### Locating the pressure that yields a desired lattice parameter c for MnCuO2 (P-1)

For MnCuO2 (P-1), we vary the pressure until the lattice parameter c matches 5.8633 Å to within 0.0010 Å, calculated with r2SCAN in VASP. Calculations are available only at 0, 1.5, 3 and 4.5 GPa.

At 0 GPa, the initial calculation yields 5.8873 Å.

The value obtained so far is too high. It is known that pressure usually shortens the lattice parameters, so the search moves to 1.5 GPa and obtains 5.8773 Å.

The last two results, joined by a straight line, meet the target at roughly 3.6 GPa. At 3 GPa, the nearest setting, the calculation yields 5.8719 Å.

From a straight line through the last two runs, the target lies near 5.4 GPa. Running at the nearest setting, 4.5 GPa, yields 5.8630 Å.

This lies within the tolerance, and the search ends after four runs.